The question addressed here is what biaxial strain in the (001) plane gives Cd3Te2Se (I-4m2) a strain normal to the plane of −1.168 %, to within 0.200 %. Each step is a calculation with PBEsol, carried out in VASP 6.6.1. The available settings are limited to -1.6, -0.8, +0.8 and +1.6 %.

Starting at +1.6 %, the value obtained is −2.303 %.

It is known that a crystal that is stretched in a plane usually gets thinner across it. As the value at this point was too low, −0.8 % was chosen next and returned 1.126 %.

A straight line through the last two runs reaches the target at about +0.81 %. The nearest available setting is +0.8 %, which gives −1.143 %.

The value is accepted, being within the tolerance, and the search ends.